# A search over crystals that contain indium for a set shear modulus

The task is to find, among 14 crystals that contain indium, a crystal whose shear modulus is 66.7 GPa. A deviation of 2.0 GPa is allowed. The calculations use PET-OMat-S in UPET 0.3.1, one crystal after another.

Each candidate's volume per atom is known from earlier calculations and is shown in the table.

\begin{tabular}{lrr}
\hline
candidate & structure & volume per atom (Å³) \\
\hline
In5SbAs4 & I-4m2 & 31.0 \\
Ga2In3As2N3 & Imm2 & 18.6 \\
Al3InCu2 & Fmm2 & 16.2 \\
Mn6GaInC2 & Fm-3m & 11.5 \\
InCo2Ni & I4/mmm & 13.1 \\
AlIn4Sb2As3 & Cm & 30.8 \\
AlIn2Sb3 & P3m1 & 34.3 \\
In4SbAsP2 & I-42m & 29.6 \\
In2AuSb2 & C2/c & 25.8 \\
Al3In4As4P3 & R3m & 25.6 \\
AlGaIn2P4 & Pmm2 & 23.5 \\
InTlTe2 & I4/mcm & 34.9 \\
Al2In3As4P & Cm & 26.3 \\
Cs3K9In2As6 & Pm & 36.6 \\
\hline
\end{tabular}

Among crystals that contain indium, a larger volume per atom mostly goes with a lower shear modulus. This is known from earlier results, and it guides our choice. The first candidate is Al2In3As4P. Its shear modulus comes out as 31.4 GPa. The value falls short of the target. Next is Mn6GaInC2, with a smaller volume per atom, namely 11.5 Å³. The calculation gives 67.3 GPa. The search ends here, since this crystal is the one we looked for.